# Adjusting strain along [100] under uniaxial stress to reach a target volume per atom in TiNbSi3Ge (C2)

Calculations at the SevenNet-0 level in SevenNet 0.13.0 are used here to find at which strain along [100] under uniaxial stress the volume per atom of TiNbSi3Ge (C2) equals 15.04 Å³, within 0.01 Å³. The available settings are -1, -0.5, 0, +0.5 and +1 %, and runs at settings in between are not possible.

The search begins at 0 %, which gives 15.01 Å³. Our value at this stage is too low, and stretching a crystal usually gives it more volume. The next setting is therefore +0.5 %, with a result of 15.04 Å³. With this result inside the tolerance, no further runs are needed.